Which of 12 crystals that contain palladium has a longitudinal speed of sound of 5.577 km/s, within 0.070 km/s? We calculate the longitudinal speed of sound one candidate at a time with PET-OMat-S in UPET.

The following table gives the mean nearest-neighbour distance of the candidates, taken from earlier calculations.

```
candidate	mean nearest-neighbour distance (Å)
ZnAlPdPt5 (I2_12_12_1)	2.75
PdRu3Ge4 (Pm)	2.49
Fe5Co2PdPt2 (P4/mmm)	2.57
PdRuSi2 (P4/mmm)	2.58
CoNi2PdSi2Ge2 (Pm)	2.35
CoNi2PdSi8 (Cm)	2.34
In2NiPd (C2/m)	2.69
PdPt2IrSi4 (Pm)	2.42
Fe4Co3Pd (Cmmm)	2.47
NiPdGe (P3m1)	2.45
CoPd3Ge2 (Amm2)	2.52
InPdSn2 (P-3m1)	2.79
```

Earlier results for crystals that contain palladium suggest a rule of thumb. If the mean nearest-neighbour distance is larger, the longitudinal speed of sound is mostly lower, and this steers the search. For PdPt2IrSi4, the first candidate, we get 5.080 km/s. Too low, so we pick CoNi2PdSi8, with a smaller mean nearest-neighbour distance of 2.34 Å, and get 6.171 km/s. From the last two points, a straight line gave about 2.38 Å for the mean nearest-neighbour distance at the target. CoNi2PdSi2Ge2, with 2.35 Å, was nearest among those left and gave 5.565 km/s. This crystal meets the target of 5.577 km/s, so the search ends after three runs.